Below, 9 crystals with the wurtzite structure are examined one at a time until one has a lattice parameter c within 0.0900 Å of 7.3585 Å. Each lattice parameter c is calculated with r2SCAN+D3(BJ) in GPAW 26.7.0. For all candidates the mean atomic mass is already known. It is listed here.

```
candidate	mean atomic mass (u)
InP	72.9
BP	20.9
MgTe	76.0
GaP	50.3
BN	12.4
HgTe	164.1
AlP	29.0
InAs	94.9
AlAs	51.0
```

We rely on a trend seen in earlier results for crystals with the wurtzite structure. Those with a higher mean atomic mass mostly have a larger lattice parameter c.

First we calculate AlP, which gives 6.3310 Å.

Too low. Moving to a higher mean atomic mass, the search takes MgTe, at 76.0 u, which returns 7.4120 Å.

The result for MgTe is 7.4120 Å, which meets the target of 7.3585 Å after two runs.